# A target change in volume per atom among point defects in crystals that contain molybdenum

The task is to find, among 12 point defects in crystals that contain molybdenum, a crystal with a change in volume per atom of 1.8 %, to within 0.2 %, calculating one candidate at a time with PBE+D3(BJ) in VASP. Earlier calculations provide the distance to the site's neighbours for all of the candidates, collected in this table:

<table>
<tr><th>candidate</th><th>crystal structure</th><th>defect</th><th>mean distance to neighbours (Å)</th></tr>
<tr><td>WMo3Se4S4</td><td>P3m1</td><td>Ta-doped, cell of 36 atoms</td><td>2.55</td></tr>
<tr><td>VMo3Te2S6</td><td>P3m1</td><td>Br-doped, cell of 36 atoms</td><td>2.63</td></tr>
<tr><td>TaMoSe3S</td><td>P3m1</td><td>8.33% As, +1% biaxial strain in the (0001) plane</td><td>2.61</td></tr>
<tr><td>WMoSe2S2</td><td>P3m1</td><td>I-doped, cell of 24 atoms</td><td>2.78</td></tr>
<tr><td>WMoTe2S2</td><td>P3m1</td><td>P-doped, cell of 36 atoms</td><td>2.45</td></tr>
<tr><td>WMo2Se3S3</td><td>Cm</td><td>Sb-doped, cell of 27 atoms</td><td>2.73</td></tr>
<tr><td>NbW2MoS8</td><td>P3m1</td><td>In-doped, cell of 36 atoms</td><td>2.61</td></tr>
<tr><td>W3MoSe5S3</td><td>P3m1</td><td>P-doped, cell of 36 atoms</td><td>2.40</td></tr>
<tr><td>W3MoSe3S5</td><td>Cm</td><td>20% P</td><td>2.43</td></tr>
<tr><td>VMoSe4</td><td>P-6m2</td><td>Bi-doped, cell of 24 atoms</td><td>2.77</td></tr>
<tr><td>MoSeS</td><td>P-6m2</td><td>12.5% P</td><td>2.43</td></tr>
<tr><td>W2Mo2TeSe7</td><td>P3m1</td><td>Bi-doped, cell of 36 atoms</td><td>2.83</td></tr>
</table>

For point defects in crystals that contain molybdenum, earlier results show that the distance to the site's neighbours and the change in volume per atom mostly rise together, with a larger distance to the site's neighbours going along with a larger change in volume per atom, and that guides the search. We start with P-doped W3MoSe5S3, and its change in volume per atom comes out as -0.9 %. Since that is too low, TaMoSe3S with 8.33% As, with a larger distance to the site's neighbours of 2.61 Å, is next. Result: -0.6 %. We're below the target, so we pick I-doped WMoSe2S2, whose distance to the site's neighbours of 2.78 Å is larger. That gives 1.7 %. With that result, close to 1.8 %, this crystal is the one the search was looking for.